Using PET-OMAD-S in UPET, we search for the biaxial strain in the (001) plane at which the in-plane stress of NiSi (Pnma) comes to −5.96 GPa, allowing a deviation of 0.50 GPa. We can run the calculation only at -2, -1, +1 and +2 %.

The first run, at −1 %, gives −2.85 GPa. So far the value is too high. Given that more stretching needs more tensile stress, the search turns to −2 %, where the calculation yields −5.81 GPa. The result is close enough to the target of −5.96 GPa, so no further run is needed.